## Which of the crystals of space group Cm reaches the wanted mean nearest-neighbour distance

Among 10 crystals of space group Cm, the aim is to find a crystal with a mean nearest-neighbour distance of 2.6138 Å, within 0.0300 Å. Each candidate is calculated in turn, using r2SCAN in VASP.

The following table lists the known mean atomic mass of each candidate.

\begin{tabular}{lr}
\hline
candidate & mean atomic mass (u) \\
\hline
Si2Ge3Sn3 & 78.77 \\
Cd6TeSe4S & 95.83 \\
AlGa2In3As2P4 & 65.39 \\
NbVO5 & 31.98 \\
AlGa5P6 & 46.79 \\
Ni7RuSi8 & 46.04 \\
AlGa3In2Sb5As & 95.79 \\
In6SbN5 & 73.39 \\
KZrTiBiO6 & 48.32 \\
HfTi2NbO8 & 41.26 \\
\hline
\end{tabular}

Since, among crystals of space group Cm, the mean nearest-neighbour distance has mostly been larger where the mean atomic mass is higher, the workflow takes this into account when choosing the next candidate. The first candidate is HfTi2NbO8, whose mean nearest-neighbour distance comes out as 1.9055 Å. Since the result lies below the target, a crystal with a higher mean atomic mass is taken next: AlGa3In2Sb5As, at 95.79 u, which gives 2.6288 Å. This crystal satisfies the target within the tolerance, which ends the search after two runs.